Goal: a density of states near the Fermi level of 1.07 states/eV per atom for VMoP2I2 (P-6m2), within 0.01 states/eV per atom, by choice of pressure. The runs are done with LDA in FLEUR. The geometries used here come from earlier relaxations with rev-vdW-DF2. The choice of settings is limited to 0, 0.5, 1 and 1.5 GPa.

A first run at 0 GPa returns 1.04 states/eV per atom. The first result, taken at an end of the range, was too low. This leaves only one direction open. Running with 1 GPa gives 1.09 states/eV per atom.

The linear estimate from the last two runs is about 0.60 GPa. We use the closest setting, 0.5 GPa, and get 1.07 states/eV per atom. This meets the target of 1.07 states/eV per atom within the tolerance, and the search stops.